Problem: find the pressure for which the calculated heat capacity at 300 K of BaClF (P4/nmm) lies within 0.04 J/(K·mol of atoms) of 23.93 J/(K·mol of atoms). Method: PBEsol, in Quantum ESPRESSO. Only the following settings are available for runs: 0, 1.5, 3 and 6 GPa.

At 0 GPa, the starting point, the result is 24.49 J/(K·mol of atoms). The result at the extreme setting exceeds the target, which leaves settings on a single side. Of these, 3 GPa is the next to run, and it returns 23.95 J/(K·mol of atoms). The value falls within the tolerance, so no further runs are needed. In all, the search took two runs.